A wanted volume per atom for ScGa2InO6 (P-3m1), reached by changing the biaxial strain in the (10-10) plane

The volume per atom of ScGa2InO6 (P-3m1) should reach 11.53 Å³ within 0.02 Å³. The biaxial strain in the (10-10) plane is varied to find the point. Method: PBE, program: CP2K. Calculations can be done for -3, -2, -1 and 0 % and for no other settings.

Starting point: 0 %. Result: 11.77 Å³. Stretching a crystal usually gives it more volume. The value so far is too high. So −2 % is tried next. It gives 11.53 Å³. This is close enough. The search is complete after two runs.